### Search over share of In replaced by Ga for a chosen lattice parameter c of ScIn3O6 (R3)

For ScIn3O6 (R3) we search for the share of In replaced by Ga that gives a lattice parameter c of 14.12 Å within 0.04 Å. Each run is an LDA calculation in VASP 6.6.1. Calculations can be done at 0, 33.3, 66.7 and 100 %, and at no other setting.

A first calculation at 0 % yields 14.36 Å. The first run sat at one end of the available range and came out too high, so only settings on one side remain. The next run uses 33.3 % and gives 14.09 Å. That meets the target: at 33.3 % the result is 14.09 Å, after two runs in total.